**Locating the biaxial strain in the (001) plane at which Co2B (I4/mcm) reaches a target volume per atom**

The question is which biaxial strain in the (001) plane brings the volume per atom of Co2B (I4/mcm) to 8.578 Å³, within 0.030 Å³. Calculations with PET-OMat-S in UPET 0.3.1 answer it. The available settings are limited to -1.5, 0, +1.5 and +3 %.

The search begins at 0 %, with a result of 8.658 Å³.

Current result: too high. Because stretching a crystal usually gives it more volume, the search moves to -1.5 %. Result: 8.520 Å³.

The search stops with no accepted setting. The results for -1.5 % and 0 %, which are neighbouring settings, enclose the target of 8.578 Å³, but both miss the tolerance. -1.5 % gives the nearest value, 8.520 Å³. A linear estimate places the target near -0.9 %.